**The minimum direct gap of crystals of two elements and the search for a target value**

Which of 12 crystals of two elements has a minimum direct gap of 0.9 eV, within 0.2 eV? To answer this, candidates are calculated one after another with r2SCAN in the unnamed plane-wave code. The crystal structures had been relaxed with PBEsol before these calculations. The candidates and their known mean atomic masses are listed in the table.

| candidate | mean atomic mass (u) |
|---|---|
| TiO2 (rutile) | 27 |
| Cr2O3 (R-3c) | 30 |
| Sn3N4 (P6_3/m) | 59 |
| Al6S7 (P2_1/m) | 30 |
| ZrS2 (P2_1/c) | 52 |
| SiC (zinc blende) | 20 |
| ZnS (P6_3mc) | 49 |
| PbSe (rock salt) | 143 |
| MgS (NiAs type) | 28 |
| ZrSe2 (P4_2/nmc) | 83 |
| Sc2O3 (Ia-3) | 28 |
| ZrSe2 (P2_1/c) | 83 |

The next candidate was chosen using a trend from earlier results for crystals of two elements: a higher mean atomic mass mostly goes with a smaller minimum direct gap.

The first calculation, for SiC, gives 5.1 eV.

Since the value is too high, the next candidate is ZrSe2 (P4_2/nmc), with a higher mean atomic mass of 83 u. Its result is 0.8 eV.

This crystal meets the target within the tolerance, which ended the search after two runs.